# Using strain along [001] under uniaxial stress to adjust the mean nearest-neighbour distance of ZnTe (zinc blende)

For ZnTe (zinc blende), the mean nearest-neighbour distance depends on the strain along [001] under uniaxial stress. We look for the setting that gives 2.6804 Å, within 0.0005 Å, using PET-OMat-S in UPET. Runs can only be made at -1.2, 0, +1.2 and +2.4 %.

The search begins at 0 %, and this run gives 2.6770 Å.

Here the result is too low. Since stretching a crystal usually moves its atoms apart, we can tell where to look rather than guess. The next run uses +1.2 %, and it yields 2.6803 Å. That is close enough to 2.6804 Å, and we can stop here.